# Selecting from films with (001) faces that contain oxygen by electron affinity

Which of 14 films with (001) faces that contain oxygen has an electron affinity of 4.029 eV? A deviation of up to 0.200 eV is accepted. The electron affinity is computed with HSE06@PBE in GPAW, for one crystal after another. Before these calculations, the structures had been relaxed with r2SCAN.

The table below gives the known band gap of each candidate. The values are taken from earlier calculations.

```
candidate      crystal structure    film  band gap (eV)
Y2HfO5(001)                 Cmcm  16.1 Å            4.5
SrWO4(001)                I4_1/a   8.9 Å            6.2
GeO2(001)               P4_12_12  14.4 Å            4.1
BaO(001)               rock salt   5.5 Å            3.1
In2O3(001)                  C2/m  19.8 Å            2.3
Al2Ge2O7(001)               C2/c  13.7 Å            5.4
BeO(001)                P4_2/mnm  13.4 Å            7.1
TaAlO4(001)                 P2/c   7.3 Å            4.9
Ge2SnO6(001)                C2/c   5.3 Å            2.8
AgReO4(001)               I4_1/a   5.7 Å            3.7
Ta2O5(001)                  C2/c   5.4 Å            4.5
TaInO4(001)                 P2/c   5.2 Å            4.5
MgO(001)               rock salt  10.5 Å            5.2
SiO2(001)                   C2/c  13.7 Å            4.0
```

In earlier results for films with (001) faces that contain oxygen, the band gap and the electron affinity mostly move in opposite directions. Candidates with a larger band gap are therefore expected to have a smaller electron affinity. This guides the choice.

The first calculation is for Ge2SnO6(001). The electron affinity is 5.416 eV.

The target is lower than this result. The next choice is SiO2(001), whose band gap is larger, at 4.0 eV. It gives 4.070 eV.

This crystal meets the tolerance. The search among candidates is complete.